### Among films that contain nickel: a crystal with a specified work function

The aim is to find, among 11 films that contain nickel, one with a work function of 4.32 eV, to within 0.03 eV. The work function is calculated with vdW-DF-cx in SIESTA, one candidate at a time.

The table sets out the mean nearest-neighbour distance of every candidate, as known from earlier calculations.

```
candidate         crystal structure                     film  mean nearest-neighbour distance (Å)
Al4Ni3(001)                    C2/m                    9.1 Å                                 2.40
AlNi2Pt2Si3(010)                  –  11 Å, Al at the surface                                 2.36
NiSi2(111)                 fluorite                    9.3 Å                                 2.33
NiPtSi2(010)                      –  11 Å, Si at the surface                                 2.35
FeNiPt2(110)                      –   8 Å, Ni at the surface                                 2.54
HfCoNiSi2(100)                I-4m2                    3.7 Å                                 2.27
NiPt(110)                    P4/mmm                    5.7 Å                                 2.57
Ni2Pt2Si3Ge(010)                  –  11 Å, Ge at the surface                                 2.37
Co3Ni(110)                   P4/mmm                    3.4 Å                                 2.35
MnNi(110)                 CsCl type                    8.3 Å                                 2.44
NiGe(010)                      Pnma                    3.5 Å                                 2.40
```

In films that contain nickel, as earlier results show, a larger work function mostly accompanies a larger mean nearest-neighbour distance. The search uses this as a guide.

First comes Co3Ni(110). Its work function is 4.38 eV. That is too high. The next candidate has a smaller mean nearest-neighbour distance: NiSi2(111) (2.33 Å), which gives 4.47 eV. The result for NiSi2(111) moved away from the target, against the rule of thumb, so the mean nearest-neighbour distance is not all that counts. The search continues. As the value is above the target, HfCoNiSi2(100) is chosen next for its smaller mean nearest-neighbour distance of 2.27 Å. It yields 4.30 eV. The search ends with this crystal, which meets the target after three runs.